At which biaxial strain in the (001) plane does the mean nearest-neighbour distance of La2CoO4 (I4/mmm) reach 2.1182 Å, within 0.0005 Å? This section answers the question with PBEsol calculations in the unnamed code. The runs can only be made at the following settings: -2.4, -1.2, 0, +1.2 and +2.4 %.

The search begins with a run at 0 %, which gives 2.1214 Å.

We are above the target, but one run cannot tell us the direction. A second run at +2.4 % gives 2.1168 Å.

A straight line through the last two runs reaches the target at about +1.7 %. The nearest available setting is +1.2 %, which gives 2.1191 Å.

The target 2.1182 Å lies between the results for +1.2 % and +2.4 %, which are neighbouring settings, but neither result is within the tolerance. The closest is +1.2 %, with 2.1191 Å. A straight line between the two results reaches the target at about +1.7 %.